## Screening crystals that contain aluminium for a target minimum direct gap

Among 9 crystals that contain aluminium, we searched for one with a minimum direct gap of 0.669 eV, within 0.050 eV, calculating one candidate at a time with SIESTA at the LDA level.

The following table collects the formation energies of the candidates, which are known from earlier calculations.

```
candidate   structure  formation energy (eV/atom)
AlSiPS           P3m1                       −0.57
Al3InB2N6          Cm                       −1.13
Al3In3As5P       P3m1                       −0.34
AlGaIn2N4         R3m                       −0.77
AlGa2In2N5        R3m                       −0.55
LiAlS2           P3m1                       −1.29
YAlN2            R-3m                       −1.88
AlB7As8          Imm2                        0.53
MgAl2O4          Imma                       −3.38
```

Earlier results for crystals that contain aluminium show that those with a higher formation energy mostly have a smaller minimum direct gap. This guides the choice among the candidates. The search starts with MgAl2O4, which yields a minimum direct gap of 4.924 eV. With the result above the target, we turned to AlB7As8, whose formation energy of 0.53 eV/atom is higher, and found 0.689 eV. As this value agrees with 0.669 eV within the tolerance, this is the crystal sought, and the search ends here.